Using VASP with HSEsol, we determine the thickness of a film with (10-10) faces at which the ionisation energy of BP (wurtzite) comes to 5.35 eV, allowing a tolerance of 0.01 eV. The crystal structures had been relaxed with PBE before these calculations. Runs are limited to 8.3, 11.1, 13.9 and 16.6 Å, and no intermediate settings are available.

The initial calculation at 8.3 Å yields 5.64 eV. A value that is too high at the outermost setting leaves only one direction for the search. The next run therefore used 13.9 Å, and the value obtained was 5.41 eV. The change was in the right direction but too small, so we move further to 16.6 Å and obtain 5.36 eV. The target value is thus reached within the tolerance, and the search ends at this point.

The table below gives the complete set of runs described here, in chronological order.

```
thickness (Å)  ionisation energy (eV)
8.3                              5.64
13.9                             5.41
16.6                             5.36
```